**Finding the biaxial strain in the (0001) plane that gives SiC (P6_3mc) a target mean nearest-neighbour distance**

For SiC (P6_3mc), we search for the biaxial strain in the (0001) plane that gives a mean nearest-neighbour distance of 1.896 Å within 0.001 Å, using r2SCAN in GPAW 26.7.0. The data set contains runs at -1.5, -0.75, 0, +0.75 and +1.5 % only.

The search begins at 0 %, which gives 1.888 Å. So far the result is too low. Because stretching a crystal usually moves its atoms apart, the next run uses +1.5 % and obtains 1.898 Å. Since the results at 0 % and +1.5 % bracket the target, we run at +0.75 %, which lies in between, and obtain 1.896 Å. The result is close enough to the target, and no further run is needed.